## Target volume per atom for ZrHf4C2N3 (Imm2): a scan over biaxial strain in the (001) plane

The target is a volume per atom of 12.37 Å³ for ZrHf4C2N3 (Imm2), with a tolerance of 0.02 Å³. The setting varied is the biaxial strain in the (001) plane. Each run uses PBE in GPAW. Only the settings -1, -0.5, 0, +0.5 and +1 % were available for the runs.

The starting point is 0 %. It gives 12.21 Å³.
The result so far is too low. It is known that stretching a crystal usually gives it more volume. The next run therefore uses +0.5 %. It gives 12.29 Å³.
Fitting a straight line to the last two runs points to about +1.00 %. We take +1 % as the nearest option. The result is 12.38 Å³.
This value meets the target of 12.37 Å³ within the tolerance. The search is complete.

The following table repeats each run from the text above in sequence.

```
strain (%),volume per atom (Å³)
0,12.21
0.5,12.29
1,12.38
```